Searching among zirconium-doped crystals that contain oxygen for a target change in volume per atom

Which of 11 zirconium-doped crystals that contain oxygen has a change in volume per atom of 0.851 %, to within 0.200 %? To answer this, the change in volume per atom is calculated with PBEsol in VASP 6.6.1 for one candidate at a time. The table below lists the distance to the site's neighbours of each candidate, taken from earlier calculations.

```
candidate   crystal structure                      defect  mean distance to neighbours (Å)
BaSr2Ti3O9              P-3m1  Zr-doped, cell of 30 atoms                           2.0609
Sc2AlGaO6                  R3  Zr-doped, cell of 40 atoms                           2.1259
TiNbO4                   Pmma  Zr-doped, cell of 24 atoms                           2.0230
HfTiO4                  I-4m2  Zr-doped, cell of 30 atoms                           2.0716
GdTaO4                   P2/c  Zr-doped, cell of 24 atoms                           2.1185
LiNbO2               P6_3/mmc  Zr-doped, cell of 32 atoms                           2.1653
NbCuO3                   R-3c  Zr-doped, cell of 40 atoms                           2.0937
RbYO2                    R-3m  Zr-doped, cell of 28 atoms                           2.1617
La2AlGaO6                I4/m  Zr-doped, cell of 40 atoms                           2.6359
HfSn3O8                  Pmmm  Zr-doped, cell of 24 atoms                           2.0936
YAlO3                     R32  Zr-doped, cell of 40 atoms                           2.1643
```

Earlier results for zirconium-doped crystals that contain oxygen show that those with a larger distance to the site's neighbours mostly have a smaller change in volume per atom, and this guides the choice of candidates.

The first calculation, for Zr-doped TiNbO4, gives a change in volume per atom of 3.094 %. To lower the result, the search moves to a larger distance to the site's neighbours, selecting Zr-doped YAlO3 (2.1643 Å). The value obtained is -0.796 %. A straight line through the last two results places the target at a distance to the site's neighbours of about 2.1045 Å. Of the remaining candidates, Zr-doped NbCuO3 comes closest, with 2.0937 Å, and gives 0.971 %. This identifies the crystal sought, and the search concludes after three runs.